For CsCl (rock salt), we search for the pressure at which the density equals 3.371 g/cm³ within 0.030 g/cm³. All runs use PET-MAD-S 1.6+D3(BJ) in UPET. Only 0, 1, 2, 3 and 4 GPa are available as settings for the runs.

The first run, at 1 GPa, gives 3.546 g/cm³. We know that pressure raises the density. With the current value too high, this points to 0 GPa, which yields 3.350 g/cm³. The result meets the target 3.371 g/cm³ within the tolerance, and we stop here after two runs. An interpolation between the runs gives about 0.11 GPa for exactly 3.371 g/cm³.